## Which of the crystals that contain gallium has the band gap we want

We search 15 crystals that contain gallium for a band gap of 1.1 eV, within 0.1 eV, calculating one candidate at a time with PBEsol in Quantum ESPRESSO 7.5. Before these calculations, we relax the crystal structures with a different method, PBE.

For each candidate, the mean atomic mass is already known. Here it is:

```
candidate,structure,mean atomic mass (u)
AlGa3InN5,Cm,42.1
ScGaInN3,P-3m1,45.3
YAl4GaN6,Cm,29.2
Al5Ga7C3,P1,43.9
GaInN2,P3m1,53.1
YSc6GaN8,Pmm2,33.8
ScAlGaInO6,Cm,35.2
AlGa5N6,P31m,38.3
Y3AlGa3InN8,Pm,45.6
Ga4As3P,R3m,66.8
GaInAsN,P3m1,68.4
Ga2SbN,P3m1,68.8
Ga3SbAsP,Cm,72.8
Al2Ga3In3As8,P3m1,75.4
GaIn3N4,P-43m,58.8
```

Earlier results for crystals that contain gallium show that those with a higher mean atomic mass mostly have a smaller band gap. We use that to pick which candidate to try.

We begin with GaIn3N4 and get 0.0 eV.

Since we're below the target, we try AlGa5N6, with its lower mean atomic mass of 38.3 u. It gives 2.0 eV.

The linear estimate from our last two results points to a mean atomic mass of about 47.5 u. We take Y3AlGa3InN8, nearest at 45.6 u, and get 1.0 eV.

So this is the crystal we are looking for, and we stop after three runs.